The task is to find which of 12 crystals of space group R-3m has a net spin moment per atom of 1.75 μB, within 0.07 μB. We calculate the net spin moment per atom for one candidate at a time with LAK in VASP. All structures used here were first relaxed with PBE. Earlier calculations give the density of states near the Fermi level for each of the candidates, as listed below.

| candidate | DOS within 0.2 eV of the Fermi level (states/eV per atom) |
|---|---|
| Ti4CrC5 | 0.243 |
| NiPd | 0.364 |
| CoRh | 0.842 |
| MnCuSe2 | 0.270 |
| NiAg2O2 | 0.400 |
| MnCuS2 | 0.288 |
| MnCuTe2 | 0.270 |
| FeNi4Ru3 | 0.857 |
| Fe5Pd3Pt2 | 0.818 |
| Al4Co | 0.365 |
| FeNi | 0.904 |
| Mn3Fe5Pt2 | 0.608 |

Among crystals of space group R-3m, a higher density of states near the Fermi level mostly goes with a larger net spin moment per atom, according to earlier results. That helps us decide which candidate to try.

The first candidate is CoRh, and its net spin moment per atom comes out as 1.53 μB.

We are below the target. The next crystal, FeNi, has a higher density of states near the Fermi level (0.904 states/eV per atom) and gives 1.80 μB.

That matches the target within the tolerance, and the search ends with this crystal.